At which pressure does the lattice parameter c of NaYGe2O6 (P4/mmm) reach 7.498 Å, within 0.009 Å? Calculations with PET-OMat-S in UPET 0.3.1 answer this. Runs can be made at 0, 4, 8 and 16 GPa only.

The first run, at 0 GPa, gives 7.602 Å.

The last result was too high. In general, pressure usually shortens the lattice parameters. This led to 8 GPa as the next setting, with a result of 7.504 Å.

The target is reached at 8 GPa, with 7.504 Å.